Target mean nearest-neighbour distance of Ti4AlN3 (P6_3/mmc): search over biaxial strain in the (0001) plane

Calculations with PBEsol in VASP 6.6.1 were used to determine the biaxial strain in the (0001) plane at which the mean nearest-neighbour distance of Ti4AlN3 (P6_3/mmc) reaches 2.182 Å, within 0.001 Å. No settings other than 0, +1, +2 and +3 % were considered in the calculations.

The first run, at 0 %, gives 2.165 Å. The next run used +1 %, which gave 2.174 Å. This setting was chosen on the side indicated by physics, since stretching a crystal usually moves its atoms apart and the preceding value was too low. The target is estimated at about +1.9 % by a straight line through the two latest runs. The nearest setting that can be used is +2 %, and it gives 2.182 Å. This value lies within the tolerance, so the search was concluded after three runs.

In the table below, the runs described above are given in chronological order.

| strain (%) | mean nearest-neighbour distance (Å) |
|---|---|
| 0 | 2.165 |
| 1 | 2.174 |
| 2 | 2.182 |